Here we search for the share of Zr replaced by Hf that gives ZrInC2 (P2/m) a density of 9.18 g/cm³, within 0.10 g/cm³. Each run is a calculation with PBEsol in GPAW. The available settings are 0, 33.3, 66.7 and 100 %, and runs can only be done at these values.

The calculation at 0 % comes first and gives 7.26 g/cm³.

Here is what we know so far: the first run used the end of the range, and its value is too low. The remaining settings all lie on one side of it. Trying 66.7 % next, we get 9.18 g/cm³. We have hit the target of 9.18 g/cm³ closely enough, so no more runs are needed. In total the search took two runs.